The aim is to find the biaxial strain in the (0001) plane at which GeTe (R3m) has a density of 6.418 g/cm³, to within 0.008 g/cm³. The runs use PET-OMAD-S in UPET. Only the settings -3, -2, -1 and 0 % are available, so the search is limited to these values.

At -3 %, the first result is 6.530 g/cm³. The current value is too high. From physics, stretching a crystal usually lowers its density. That points us to -2 %, and the run gives 6.477 g/cm³. Following a straight line through the two latest results, the target should lie near -0.9 %. The run at -1 %, the nearest setting, gives 6.423 g/cm³. This meets the target of 6.418 g/cm³ within the tolerance. The search is complete.